At what biaxial strain in the (111) plane does the density of SrTiO3 (cubic perovskite) come to 5.44 g/cm³, to within 0.02 g/cm³? I looked for it with PET-MAD-S 1.6, run in UPET 0.3.1. At the moment the only settings I can compute are -4.5, -3, -1.5 and 0 %.

I started at 0 %. That gives 5.11 g/cm³. The current value is too low. The relevant fact here is that stretching a crystal usually lowers its density. Following it, the next setting is -3 %. That run gives 5.33 g/cm³.

The linear estimate from the last two runs is about -4.5 %. I used -4.5 %, the closest setting, and got 5.44 g/cm³. That is close enough to the target of 5.44 g/cm³, and I stopped there.

Here are all the runs, in the order I made them.

| strain (%) | density (g/cm³) |
|---|---|
| 0 | 5.11 |
| -3 | 5.33 |
| -4.5 | 5.44 |